Target: a c-axis Drude plasma energy of 3.301 eV for IrO2 (rutile), within 0.008 eV. To get there, the strain along [001] under uniaxial stress is changed and each run is calculated in VASP with PBEsol. We can set up runs at -3, -1.5, 0, +1.5 and +3 % and at no other setting.

The first setting tried is 0 %, which gives 3.203 eV.

The value is below the target. To learn the direction, -3 % is tried next and gives 3.023 eV.

Drawing a straight line through the two latest results points to roughly +1.6 %. At +1.5 %, the nearest setting, the value is 3.276 eV.

The step helped but fell short. Next is +3 %, with 3.297 eV.

This meets the target of 3.301 eV. Search ends.